### Screening crystals that contain zinc by Debye temperature

Which of these 11 crystals that contain zinc has a Debye temperature of 800.0 K, give or take 10.0 K? We work through them one by one with PET-OMat-S runs in UPET.

For a start, here is the volume per atom of each candidate from earlier calculations.

| candidate | volume per atom (Å³) |
|---|---|
| ZrNbZn2 (Amm2) | 17.7 |
| LaZn (CsCl type) | 26.6 |
| LiZnPO4 (I-4) | 12.3 |
| ZnNiGe2 (P-3m1) | 16.3 |
| MgZn2CdSe2S2 (P2) | 24.1 |
| Cs5KZnSe4 (Cc) | 41.0 |
| ZnSiO3 (R3c) | 8.7 |
| Zn2Ge2Sb3P (C2) | 27.0 |
| MnZnSn2O6 (R3) | 12.3 |
| Zn2CuAuGe2 (R3m) | 17.8 |
| Zn5SeS4 (R3m) | 20.9 |

Earlier work on crystals that contain zinc suggests a rule of thumb: where the volume per atom is larger, the Debye temperature is mostly lower. We follow it here.

The first run is Zn2Ge2Sb3P, giving 258.2 K. That falls short. Trying a smaller volume per atom with ZnSiO3 (8.7 Å³) gives 806.1 K. This is the crystal we were looking for, found after two runs.